Using PBEsol in GPAW 26.7.0, we calculate the band gap of 11 crystals of space group I-4 one at a time until one reaches 3.37 eV, within 0.10 eV.

Each candidate's mean nearest-neighbour distance is known from earlier calculations. These values are shown below.

| candidate | mean nearest-neighbour distance (Å) |
|---|---|
| CdCu2SnSe4 | 2.4466 |
| ScInCu2S4 | 2.3340 |
| AlInCu2S4 | 2.3050 |
| CuAgHgSnS4 | 2.3592 |
| Cd2GeSnAs4 | 2.5171 |
| ZnAg2GeS4 | 2.3214 |
| Al2CuAgTe4 | 2.6016 |
| YNbGe2O8 | 1.8512 |
| ZrGeSn2O8 | 1.9352 |
| MgCuAgSiS4 | 2.2488 |
| YTaSiGeO8 | 1.7980 |

Earlier results give a useful pointer here: among crystals of space group I-4, those with a larger mean nearest-neighbour distance tend, in most cases, to have a smaller band gap.

The search starts with YNbGe2O8, whose band gap is found to be 2.86 eV.

That falls short of the target, which points to a smaller mean nearest-neighbour distance. The next candidate is YTaSiGeO8 (1.7980 Å), and it yields 3.43 eV.

This crystal is therefore the one being looked for, and the search stops.